### Strain along [010] under uniaxial stress as a control of the Fermi velocity in TiPtSi2 (Pmmm)

For TiPtSi2 (Pmmm), we seek the strain along [010] under uniaxial stress giving a Fermi velocity of 4.66 ×10⁵ m/s, with a tolerance of 0.02 ×10⁵ m/s, from LDA calculations carried out in FLEUR. The calculations start from structures previously relaxed with r2SCAN. Calculations are available only at -3, -2, -1 and 0 %.

The calculation at 0 %, the starting point, gives 4.55 ×10⁵ m/s.

Because the first run, at the end of the range, produced a value below the target, the search continued on the only side left. The run at -2 % gave 4.82 ×10⁵ m/s.

A straight line through the two most recent points meets the target near -0.8 %. The run at -1 %, the nearest possible setting, yields 4.67 ×10⁵ m/s.

This value falls within the tolerance, and no further runs are needed.